Among 17 crystals that contain nickel, which reaches a Debye temperature of 149.65 K to within 10.00 K? SevenNet 0.13.0 calculations with SevenNet-l3i5, one candidate at a time, will tell. For every candidate, the volume per atom is already available from previous calculations and is listed below.

| candidate | volume per atom (Å³) |
|---|---|
| AlNiRu2 (Heusler) | 13.0 |
| NiCu2AuSn4 (P3m1) | 19.7 |
| CoNiW2Si2 (R-3m) | 14.6 |
| Al8Co3Ni5 (Pmmm) | 12.0 |
| CoNiRu2 (Cm) | 12.3 |
| Co2NiRu2 (R3m) | 12.4 |
| CoNiSn8 (C222) | 23.0 |
| Ni3Pt (Cu3Au type) | 12.2 |
| Ni3IrSi3Ge (Pm) | 13.2 |
| Ti3Ni2 (P-3m1) | 15.6 |
| MnCoNi3Pd3 (Pmm2) | 12.9 |
| Al7Co4NiPt2 (Pm) | 12.6 |
| Al3NiPt (P3m1) | 15.0 |
| Al4CoNiAg2 (I4mm) | 13.9 |
| HfNiO3 (R3c) | 11.4 |
| MnFe2Ni2Pd (Cm) | 12.5 |
| ThNi2P2 (P4/nmm) | 15.2 |

Guide for the choice: in earlier results for crystals that contain nickel, the Debye temperature was mostly lower where the volume per atom was larger.

Co2NiRu2 comes first and gives 395.30 K.

Since that is too high, CoNiSn8, with a larger volume per atom of 23.0 Å³, is next. Result: 151.25 K.

That is the crystal sought. Search complete after two runs.